One candidate at a time, the shear modulus of 12 crystals that contain germanium is calculated with PET-OMAD-S in UPET 0.3.1 until one comes to 85.43 GPa within 5.00 GPa.

For each candidate, the volume per atom from earlier calculations is as follows.

```
candidate       structure  volume per atom (Å³)
Ta12Si2GeSn          Fm-3                  16.9
Si5Ge7Sn2            Imm2                  23.1
Si5Ge4SnC2             Pm                  17.5
CoGe                P2_13                  11.9
GeC           zinc blende                  11.9
GeS             rock salt                  19.0
Si3GeSnC3             R3m                  13.9
HfPtGe       half-Heusler                  19.0
W4SiGe7              Imm2                  14.7
MgAl2GeC             P3m1                  15.3
Si3Ge2PbC2           Cmm2                  16.9
KNaAl2Ge2            P4mm                  23.5
```

Earlier results for crystals that contain germanium show that those with a larger volume per atom mostly have a lower shear modulus, which guides the choice. A first calculation, for Si5Ge4SnC2, gives 35.91 GPa. The result falls short, so a smaller volume per atom is tried: CoGe, at 11.9 Å³, gives 82.63 GPa. That matches the target of 85.43 GPa within the tolerance, so this is the crystal looked for, found after two runs.